We search for the pressure that brings the lattice parameter c of NiS (NiAs type) to 4.9297 Å, allowing 0.0060 Å, using LDA in SIESTA 5.4.2. Only the settings 0, 5, 10 and 15 GPa can be computed, and the search is restricted to them.

Starting from 0 GPa, the calculation returns 5.0525 Å. So far the result is too high. It is known that pressure usually shortens the lattice parameters. This points to 10 GPa as the next setting, which yields 4.9663 Å.

From the last two runs, a linear estimate gives 14.2 GPa. At 15 GPa, the closest available setting, the result is 4.9281 Å. That meets the target of 4.9297 Å within the tolerance. The search ends after three runs.